Find the pressure for which the lattice parameter b of TaVO5 (Pm) is 3.5812 Å, to within 0.0020 Å. The lattice parameter b comes from PBEsol calculations in the unnamed code. The available settings are 0, 1.5, 3 and 4.5 GPa. There are no runs at any other setting.

First run, at 0 GPa: 3.6282 Å. We know that pressure usually shortens the lattice parameters. With the current value too high, that points to 3 GPa, and the run there gives 3.5962 Å. A straight line through the last two runs reaches the target at about 4.4 GPa. The nearest available setting is 4.5 GPa, which gives 3.5821 Å. That is close enough to 3.5812 Å, within the tolerance, so the search ends after three runs.

All runs so far, in the sequence in which they were made, are collected below.

| pressure (GPa) | b (Å) |
|---|---|
| 0 | 3.6282 |
| 3 | 3.5962 |
| 4.5 | 3.5821 |